The search asks which of 10 crystals of space group P-6m2 that contain nitrogen has a lattice parameter a of 3.23 Å, within 0.03 Å. The lattice parameter a is calculated with r2SCAN+D3(BJ) in the unnamed plane-wave code, one candidate at a time. Before any calculation of the target property, the mean atomic mass of every candidate was already available, as listed below.

```
candidate  mean atomic mass (u)
Al2GaB3N6                  20.0
Sc3InN4                    38.2
B2PN                       16.7
ScAl2B3N6                  17.9
Ga2PN                      46.1
ZnGeN2                     41.5
LiNbNCl                    37.3
AlBAsN                     31.7
In2PN                      68.7
AlBSbN                     43.4
```

In earlier results for crystals of space group P-6m2 that contain nitrogen, a larger lattice parameter a mostly appears together with a higher mean atomic mass, and the search used this relation to decide which candidates to calculate.

A first calculation, for Ga2PN, returns 3.59 Å. The result is too high. A crystal with a lower mean atomic mass is chosen next, namely AlBAsN, with 31.7 u, and the calculation gives 3.24 Å. This crystal is therefore the one the search was looking for, found after two runs.